### The band gap of ScAl2GaN4 (Pm) as a function of biaxial strain in the (001) plane

The aim was to find the biaxial strain in the (001) plane at which the band gap of ScAl2GaN4 (Pm) came to 4.286 eV, within 0.010 eV. The runs used HSE06 in VASP 6.6.1. All crystal structures had been relaxed beforehand using PBE. Only a fixed set of settings was available for the simulations: -1.6, -0.8, 0, +0.8 and +1.6 %.

A first calculation at 0 % yielded 4.351 eV. The value was above the target, but one run gave no direction, so the next was made at +0.8 %, giving 4.287 eV. This result fell within the tolerance, so no further runs were needed. In all, the search took two runs.